# A target lattice parameter a among crystals of space group P6/mmm that contain silicon

This search looks for a lattice parameter a of 4.8670 Å, within 0.0600 Å, among 11 crystals of space group P6/mmm that contain silicon. Each candidate is calculated in turn with MACE-MPA-0 in MACE. We list the candidates together with their known mean atomic masses.

| candidate | mean atomic mass (u) |
|---|---|
| NdRu3Si2 | 83.94 |
| CoSi | 43.51 |
| BaZrIr6Si4 | 124.52 |
| LaAg3Si2 | 86.45 |
| BaTiIr6Si4 | 120.90 |
| ErSi2 | 74.48 |
| SrSi2 | 47.93 |
| HfSi2 | 78.22 |
| ZrNi6Si6 | 47.07 |
| BaHfIr6Si4 | 131.79 |
| GdRu3Si2 | 86.11 |

The choice of candidates follows a trend in earlier results for crystals of space group P6/mmm that contain silicon. There, a higher mean atomic mass mostly comes with a larger lattice parameter a.

The search begins with NdRu3Si2. Its lattice parameter a is 5.7774 Å. The result is too high. We therefore pick a crystal with a lower mean atomic mass: CoSi, at 43.51 u. It gives 4.8403 Å. With this result inside the tolerance, the search identifies this crystal and stops.